# Selection among crystals that contain lanthanum by formation energy

This entry searches 14 crystals that contain lanthanum for a formation energy of −3.018 eV/atom. A deviation of 0.090 eV/atom is accepted. Each candidate is calculated in turn with PBEsol in Quantum ESPRESSO. Earlier calculations provide the mean nearest-neighbour distance for all candidates. The table gives them.

```
candidate   structure  mean nearest-neighbour distance (Å)
LiLaV2O7        I-4m2                                 1.90
La2MgSiO6         R-3                                 1.95
La2TiZnO6       Fm-3m                                 2.09
La2Sb          I4/mmm                                 3.28
La3YFe4O12      Im-3m                                 2.05
LiLaTi2O6       I-42m                                 2.04
Li2La2Ge3        Cmcm                                 2.73
CsLaTiNbO6      F-43m                                 2.16
LaYTi2S6        Fm-3m                                 2.51
La2CdMoO6         R-3                                 2.10
KLaTaFeO6       F-43m                                 2.14
NaLaSO         P4/nmm                                 2.55
LaScSi2O7          C2                                 1.74
LaYV2O8         I-4m2                                 1.82
```

Among crystals that contain lanthanum, a larger mean nearest-neighbour distance mostly goes with a higher formation energy. This rule comes from earlier results. It is used to pick the next candidate.

The first candidate is La2CdMoO6. Its formation energy comes out as −2.501 eV/atom.

The target is lower. Hence LiLaV2O7 is tried, whose mean nearest-neighbour distance is smaller at 1.90 Å. Its value is −2.685 eV/atom.

The value is too high. The search moves to a smaller mean nearest-neighbour distance. For LaScSi2O7, with 1.74 Å, the result is −3.261 eV/atom.

The linear estimate from the last two results is a mean nearest-neighbour distance of roughly 1.81 Å. LaYV2O8, with 1.82 Å, is the closest of those left, and its result is −3.096 eV/atom.

This result meets the target of −3.018 eV/atom. The search ends with this crystal.